## Finding the strain along [100] under uniaxial stress that gives PbTiO3 (P4mm) a target transverse strain

This search asks at which strain along [100] under uniaxial stress the transverse strain of PbTiO3 (P4mm) reaches -1.6 %, within 0.2 %. PBE calculations in Quantum ESPRESSO answer it. A run is possible at -3, -1.5, +1.5 and +3 %, and at no setting in between or beyond.

A first run at -1.5 % returns 0.7 %. Because the value is too high and a crystal that is stretched in one direction usually shrinks across it, the search chooses +1.5 % next. That run returns -0.7 %. A straight line through the last two runs reaches the target at about +3.4 %. The nearest available setting is +3 %, which gives -1.5 %. The target, -1.6 %, is reached within the tolerance, and the search stops.